### Adjustment of the density of HfTi3Si6Ge2 (P2) through the pressure

For HfTi3Si6Ge2 (P2), the pressure is sought at which a density of 5.878 g/cm³ is obtained, with a tolerance of 0.020 g/cm³. All runs were carried out with PBE in CP2K. The set of settings for which runs are possible is limited to 0, 3, 6 and 12 GPa.

The initial run is performed at 0 GPa and gives 5.751 g/cm³. Because pressure raises the density, and the current value is too low, the search was moved to 3 GPa. There, 5.880 g/cm³ was obtained. The result therefore agrees with the target of 5.878 g/cm³ within the tolerance, so no further runs were made. In total, two runs were required. The setting that would give exactly 5.878 g/cm³ is estimated by interpolation to be about 2.95 GPa.